The search covered 11 crystals that contain niobium, and the aim was a density of states near the Fermi level of 0.392 states/eV per atom, within 0.020 states/eV per atom. The density of states near the Fermi level was obtained for each candidate in turn with MS2 in VASP. All structures used here had first been relaxed with r2SCAN.

The values of the mean atomic mass, known in advance for each candidate, are collected below.

| candidate | mean atomic mass (u) |
|---|---|
| NbAg (P4/nmm) | 100 |
| NbWO4 (I-4m2) | 57 |
| ZrNb3C4 (Pmmm) | 52 |
| ZrNbGe2O6 (Amm2) | 43 |
| NbW (R-3m) | 138 |
| ZrHf2NbN4 (Cmmm) | 75 |
| TaNb2CN2 (P3m1) | 68 |
| NaLaNb2O6 (P4/mmm) | 44 |
| BaSrNb2O6 (P4/mmm) | 51 |
| Nb3V2CN4 (Amm2) | 45 |
| Ti2TaNbSi4 (Pmmm) | 60 |

Among crystals that contain niobium, a higher mean atomic mass had mostly gone with a higher density of states near the Fermi level in earlier results. The choice of candidates followed this trend. The search began with NbW, which gave 1.137 states/eV per atom. The result exceeded the target, and a candidate with a lower mean atomic mass was chosen, NbWO4 at 57 u. This gave 0.235 states/eV per atom. By a linear estimate through the last two results, the target lay at a mean atomic mass of about 71 u. Of those not yet calculated, TaNb2CN2, at 68 u, came closest. It gave 0.405 states/eV per atom. This crystal was therefore the one sought, and the search ended after three runs.